Here we search for the biaxial strain in the (0001) plane that brings the density of BN (P6_3/mmc) to 2.505 g/cm³, to within 0.008 g/cm³. Each trial is a calculation with LDA in CP2K. Only -3, -2, -1 and 0 % are available as settings for the runs, and any answer must be chosen from among them.

At -2 %, the starting point of the search, the result is 2.451 g/cm³.

With a value that is too low, we can use what physics tells us to pick the next setting. In this case stretching a crystal usually lowers its density, which points toward -3 %, and that setting gives 2.507 g/cm³.

This is close enough to 2.505 g/cm³ to count as a match, so no further runs are needed. In total we made two runs.

Between the runs, the value would pass through exactly 2.505 g/cm³ at about -2.96 %, according to interpolation.